**Which of the sheets that contain bismuth has the energy above the bulk we are after?**

Here we search for an energy above the bulk of 0.49 J/m², within 0.01 J/m², among 12 sheets that contain bismuth. Candidates are calculated one at a time with MACE-MPA-0+D3(BJ) in MACE.

The table below lists the layer spacing for each candidate, taken from earlier calculations.

```
candidate     layer spacing (Å)
BiSbTeSe2                  9.64
BiAsTe2Se                  9.80
Bi4Sb2Te9                 10.15
Bi2I3Br3                   6.83
Bi2TeSe2                   9.78
MnBi2Te4                  13.72
BiSb5Te9                  10.01
Bi3AsSe6                   9.43
Bi5SbTe8Se                10.17
BiSb3Te4Se2                9.89
Bi2Sb2Te3S3                9.85
Bi2Sb2Te3Se3               9.79
```

Earlier results for sheets that contain bismuth show that those with a larger layer spacing mostly have a higher energy above the bulk. We use this to guide the choice.

Our first run is for Bi2Sb2Te3Se3, which gives 0.44 J/m².

Too low. Next is Bi4Sb2Te9, whose layer spacing is larger, at 10.15 Å. Its result is 0.48 J/m².

We are within the tolerance now, so the search stops here with this crystal after two runs.